Finding a crystal with a given work function among films with (111) faces

Among 9 films with (111) faces, one with a work function of 3.926 eV to within 0.040 eV was sought. Candidates were calculated one at a time with PBE in VASP. From earlier calculations, the mean nearest-neighbour distance is already known for every candidate. These values are collected below.

| candidate | crystal structure | film | mean nearest-neighbour distance (Å) |
|---|---|---|---|
| VNi2Cu3(111) | – | 13 Å, V at the surface | 2.357 |
| FeNi3(111) | – | 8 Å, Ni at the surface | 2.451 |
| CuRh(111) | – | 9 Å, Cu at the surface | 2.629 |
| YIn3(111) | Cu3Au type | 10.7 Å | 3.222 |
| Ru(111) | fcc | 4.4 Å | 2.535 |
| LuGa3(111) | – | 10 Å, Ga at the surface | 2.910 |
| NbZn3(111) | – | 9 Å, Zn at the surface | 2.627 |
| CeY2Sn9(111) | – | 8 Å, Y at the surface | 3.253 |
| Cu3Pd2(111) | – | 10 Å, Pd at the surface | 2.559 |

In earlier results for films with (111) faces, a larger mean nearest-neighbour distance usually came with a smaller work function. Candidates were selected with this in mind.

1. For CuRh(111), the first candidate, the result is 4.644 eV.
2. As the value is above the target, CeY2Sn9(111) is chosen next for its larger mean nearest-neighbour distance of 3.253 Å, and it gives 3.946 eV.

This crystal is therefore the one sought, and the search ends here.